This section searches 11 carbon-doped crystals that contain boron for one whose substitution energy is 1.77 eV, within 0.03 eV. Each candidate is calculated separately with PET-OMat-S in UPET. The table below lists the change in volume per atom of each candidate as obtained in earlier calculations.

```
candidate  crystal structure                     defect  change in volume (%)
Zn3BN3                P4/mmm  C-doped, cell of 28 atoms                 0.451
WB2                 P6_3/mmc  C-doped, cell of 48 atoms                −0.273
B6AsP5                    Cm  C-doped, cell of 36 atoms                −2.475
ScNbB4                  Pmmm  C-doped, cell of 24 atoms                −0.994
SiB3                    Imma  C-doped, cell of 32 atoms                −0.761
MnB2                  P6/mmm  C-doped, cell of 24 atoms                 1.105
RuB2                    Pmmn  C-doped, cell of 24 atoms                −0.527
ReB2                P6_3/mmc  C-doped, cell of 24 atoms                −0.611
InB2AsP2               I-4m2  C-doped, cell of 30 atoms                −3.368
Ga3BAs4                P-43m  C-doped, cell of 32 atoms                −4.058
BN               zinc blende  C-doped, cell of 54 atoms                 0.720
```

In selecting candidates, use was made of the observation that carbon-doped crystals that contain boron with a larger change in volume per atom mostly have a higher substitution energy, according to earlier results.

The first candidate is C-doped Zn3BN3, with a calculated substitution energy of 2.00 eV.

Since the result is too high, C-doped WB2 is chosen next for its smaller change in volume per atom of −0.273 %. Its calculated value is 1.78 eV.

Its value lies within the tolerance, and it is thus the crystal sought.